Here's the question: at which pressure does the mean nearest-neighbour distance of Si (P6_3/mmc) reach 2.3164 Å, to within 0.0030 Å? We answer it with revPBE calculations in GPAW 26.7.0. Here the choice is fixed in advance: a run is possible at 0, 2, 4 and 8 GPa and at no other setting.

We start at 0 GPa and get 2.3759 Å. We are too high at this point. The physics helps here: pressure usually brings the atoms closer together. So we move to 4 GPa, and that gives 2.3428 Å. A linear estimate from the last two runs points to about 7.2 GPa. Taking the nearest available setting, 8 GPa, we get 2.3149 Å. This one meets the target, since 8 GPa gives 2.3149 Å, and we needed three runs to get there.

Now lining up the runs in the order they were made gives the following table.

```
pressure (GPa)  mean nearest-neighbour distance (Å)
0                                            2.3759
4                                            2.3428
8                                            2.3149
```